This brief searches 12 films with (11-20) faces for an ionisation energy of 4.6 eV within 0.1 eV. Candidates are calculated one by one with HSE06@PBE in GPAW. The crystal structures had been relaxed beforehand with LDA. Earlier calculations supply the band gap for the candidates, tabulated here.

```
candidate        crystal structure    film  band gap (eV)
Ga3AsP2(11-20)                P3m1   3.9 Å            2.4
MgSiO3(11-20)                  R-3   4.7 Å            5.7
LiZnSb(11-20)               P6_3mc   6.5 Å            0.7
NaSnP(11-20)                P6_3mc   5.8 Å            1.5
GaAlN2(11-20)                 P3m1   4.7 Å            2.9
HfSiC2(11-20)                 P3m1  10.0 Å            2.1
MgGeO3(11-20)                  R-3   7.4 Å            4.5
K2ICl(11-20)                  R-3m   4.5 Å            4.9
CaHfO2F2(11-20)                R3m   7.3 Å            6.2
Pb2SeS(11-20)                  R3m   8.4 Å            1.7
YAgSe2(11-20)                 P3m1   4.1 Å            2.8
Zn2SeS(11-20)                 P3m1   3.8 Å            4.0
```

In films with (11-20) faces, as earlier results show, a higher ionisation energy mostly accompanies a larger band gap. The search uses this as a guide.

A first calculation, for MgGeO3(11-20), gives 8.4 eV.

Too high, so the search moves to a smaller band gap and takes LiZnSb(11-20), with 0.7 eV. The result is 4.7 eV.

LiZnSb(11-20) meets the target with 4.7 eV, after two runs.